### AuC6 (P6/mmm): the pressure needed for a target change in volume per atom

Target: a change in volume per atom of -14.17 %, within 0.40 %, for AuC6 (P6/mmm). Setting varied: pressure. Method: PBEsol in VASP. No setting other than 3, 6, 9 and 12 GPa can be run.

The first run, at 6 GPa, gives -11.65 %. The value lies above the target. With one point the direction is unknown, so a second run follows at 12 GPa, giving -16.50 %. A straight line through the last two runs reaches the target at about 9.1 GPa. The nearest available setting, 9 GPa, gives -14.31 %. This is within the tolerance, so the search ends.